### On the share of In replaced by Ga required for a prescribed volume per atom of In2Se3 (P-3m1)

Calculations with r2SCAN+D3(BJ) in VASP 6.6.1 are used to find the share of In replaced by Ga at which the volume per atom of In2Se3 (P-3m1) is 21.98 Å³, within 0.20 Å³. Within the present scheme, calculations are possible exclusively at 0, 33.3, 66.7, 83.3 and 100 %.

The first run, at 83.3 %, gives 22.71 Å³. As the result is too high and its dependence on the setting is not yet known, a second run follows at 100 %, which yields 22.05 Å³. This value meets the target of 21.98 Å³ within the tolerance, and no further run is needed.